# Screening crystals of space group R3m for a target volume per atom

Among 11 crystals of space group R3m, which one has a volume per atom of 25.3 Å³? The tolerance is 0.2 Å³. Candidates are calculated one after another with PBEsol+D3(BJ) in SIESTA 5.4.2.

The known mean atomic mass of each candidate is given in the following table.

| candidate | mean atomic mass (u) |
|---|---|
| Al5SbAs4 | 56 |
| Zn3Cd2S5 | 58 |
| Ga4SbAsP2 | 67 |
| Mg3BeHg3S7 | 65 |
| Ga2AsP | 61 |
| Sb2TeSe2 | 106 |
| Mg3BeHg3Te7 | 113 |
| Mg3BeHg3Se7 | 88 |
| Ga5As2P3 | 59 |
| MgCd3Se2S2 | 73 |
| Zn5Se2S3 | 58 |

Among crystals of space group R3m, a higher mean atomic mass mostly goes with a larger volume per atom. The search uses this rule to choose the next candidate.

We start with Ga2AsP. The calculation gives 21.2 Å³. Too low, so we move to a higher mean atomic mass. The candidate is Mg3BeHg3Se7, at 88 u. The calculation yields 25.6 Å³. The target is lower than this result. A candidate with a lower mean atomic mass is therefore chosen. MgCd3Se2S2, at 73 u, gives 25.4 Å³. This crystal meets the requirement. The search ends after three runs.